We search 12 crystals that contain chlorine for a density of 3.560 g/cm³, allowing 0.100 g/cm³. The candidates are calculated one after another with optB88-vdW, using CP2K. We already know the mean atomic mass of each candidate. The values are these:

| candidate | structure | mean atomic mass (u) |
|---|---|---|
| CuAgTcCl6 | R3 | 53.5 |
| BiSCl | Pnma | 92.2 |
| Cs2NaLaCl6 | Fm-3m | 64.0 |
| Cs2NaYCl6 | Fm-3m | 59.0 |
| Li2ClF | P3m1 | 17.1 |
| Cs2AlAgCl6 | Fm-3m | 61.3 |
| HfNCl | Pmmn | 76.0 |
| ZrHfBr4Cl4 | P2 | 73.1 |
| K2PdBr3Cl | Amm2 | 65.7 |
| CsCl | CsCl type | 84.2 |
| Cs2NaScCl6 | Fm-3m | 54.6 |
| Cs2SnCl6 | Fm-3m | 66.4 |

For crystals that contain chlorine, earlier results show that mean atomic mass and density mostly rise together: a higher mean atomic mass usually means a higher density. The choice follows from this.

We begin with Cs2NaYCl6. Its density comes out as 3.218 g/cm³.

The result is below the target. We therefore turn to a crystal with a higher mean atomic mass, namely Cs2NaLaCl6 (64.0 u), and obtain 3.237 g/cm³.

The value falls short of the target, which points to a crystal with a higher mean atomic mass. Cs2SnCl6 has 66.4 u, and its calculation gives 3.570 g/cm³.

The search is therefore complete after three runs, and this crystal is the answer.